## Screening crystals that contain manganese by volume per atom

For 11 crystals that contain manganese, a volume per atom of 13.355 Å³ is sought, within 0.300 Å³. One candidate at a time is calculated, using PBEsol in VASP. The candidates are listed below, with their known mean atomic mass.

| candidate | mean atomic mass (u) |
|---|---|
| ScTaMn4 (P-6m2) | 74 |
| SrMn4O8 (R-3m) | 33 |
| MnCoNi5Cu (Pmmm) | 59 |
| Mn3Al (Cu3Au type) | 48 |
| MnRh (CsCl type) | 79 |
| Mn5Co9 (P3m1) | 58 |
| MnCoTe2 (Pmma) | 92 |
| MnMo (R-3m) | 75 |
| Mn2Co3Ni3 (Pmm2) | 58 |
| Lu2MnS4 (spinel) | 76 |
| Mn2Co3Pt3 (Pmm2) | 109 |

Earlier results are available for crystals that contain manganese. They show that those with a higher mean atomic mass mostly have a larger volume per atom, and the candidates are chosen accordingly.

The search begins with ScTaMn4. It gives 12.946 Å³. The result is too low. A higher mean atomic mass is therefore sought. Lu2MnS4 is chosen (76 u), and it gives 22.168 Å³. The result is too high. A lower mean atomic mass is therefore sought. MnMo is chosen (75 u), and it gives 13.193 Å³. This crystal is accordingly the one looked for, and no further crystals are examined.